### Work function as the selection criterion among films that contain zinc

Which of 11 films that contain zinc has a work function of 3.38 eV, within 0.06 eV? To answer this, PBEsol calculations in the unnamed plane-wave code were run for one candidate at a time.

The table below records the mean nearest-neighbour distance of each candidate, taken from earlier calculations.

| candidate | crystal structure | film | mean nearest-neighbour distance (Å) |
|---|---|---|---|
| Hf4ZnAu(110) | – | 9 Å, Zn at the surface | 2.87 |
| BaZnGaPt(11-20) | R3m | 4.4 Å | 2.66 |
| Zn3Ga3AgAu2(10-10) | – | 12 Å, Ag at the surface | 2.64 |
| ZnMoN2(11-20) | P6_3/mmc | 4.3 Å | 1.89 |
| Th3LaZn2(110) | Fmm2 | 9.7 Å | 2.96 |
| Hf2ZnIn4(100) | – | 10 Å, Zn at the surface | 2.88 |
| Zr6ZnSb2(10-10) | P-62m | 19.8 Å | 2.82 |
| ZnAlCo4Cu2(001) | – | 8 Å, Zn at the surface | 2.42 |
| MgZnCuO3(11-20) | P3m1 | 4.8 Å | 1.87 |
| Zn2NiCu(110) | Pmmm | 8.3 Å | 2.49 |
| Zn2AgRu(100) | – | 7 Å, Ag at the surface | 2.58 |

The search drew on earlier results for films that contain zinc, in which a larger mean nearest-neighbour distance mostly coincided with a smaller work function.

The first candidate was Zr6ZnSb2(10-10), with a calculated work function of 3.76 eV. The result lay above the target. The next candidate, Hf2ZnIn4(100), had a larger mean nearest-neighbour distance (2.88 Å) and gave 3.98 eV. The result for Hf2ZnIn4(100) moved away from the target, against the rule of thumb, so the mean nearest-neighbour distance was not all that counted. The search continued. Since the value exceeded the target, Th3LaZn2(110) was chosen for its larger mean nearest-neighbour distance of 2.96 Å. Its result was 3.38 eV. This was the crystal sought, and the search for 3.38 eV ended after three runs.